This search looked for a crystal among 11 crystals of space group I-4m2 whose effective hole mass came to 1.094 mₑ within 0.100 mₑ, calculating each candidate in turn with r2SCAN in VASP 6.6.1.

The following table gives the minimum direct gap of the candidates, as found in earlier calculations.

| candidate | minimum direct gap (eV) |
|---|---|
| Ti2SiGeO8 | 3.1 |
| ScTaSiGeO8 | 4.6 |
| Zn5Te4Se | 1.6 |
| Zr2SiGeO8 | 5.4 |
| Hf2SiGeO8 | 5.6 |
| In2H2C | 1.3 |
| Cd2HgTe2Se | 0.4 |
| AlIn2AsP2 | 1.4 |
| AlIn2N3 | 0.9 |
| La3Si2N3O4 | 2.2 |
| KAlF4 | 7.5 |

In earlier results for crystals of space group I-4m2, those with a larger minimum direct gap had mostly shown a larger effective hole mass. The candidates were selected on this basis.

AlIn2AsP2 was calculated first and gave 0.208 mₑ.

A result that low called for a larger minimum direct gap. The next candidate, Ti2SiGeO8, with a minimum direct gap of 3.1 eV, gave 1.955 mₑ.

The linear estimate from the last two results pointed to a minimum direct gap of about 2.3 eV, and La3Si2N3O4, whose minimum direct gap was 2.2 eV, came closest of the remaining crystals. It gave 1.057 mₑ.

This crystal met the tolerance, and the search stopped after three runs.